### Which strain along [110] under uniaxial stress gives BaMnSb2 (I4/mmm) the transverse strain I wanted

Here the goal is a transverse strain of 0.385 % for BaMnSb2 (I4/mmm), to within 0.040 %, by adjusting the strain along [110] under uniaxial stress. I did the calculations with PBE in VASP 6.6.1. Keep in mind that I can only compute at -1.5, -0.75, +0.75 and +1.5 %.

I started at +1.5 % and got -0.363 %.
The current value is too low. I went to -0.75 % because a crystal that is stretched in one direction usually shrinks across it, and that run returned 0.186 %.
Linearly, the last two runs point to about -1.57 %. I used -1.5 %, the nearest available setting, which comes out at 0.392 %.
This is close enough to 0.385 %, so no further runs were needed.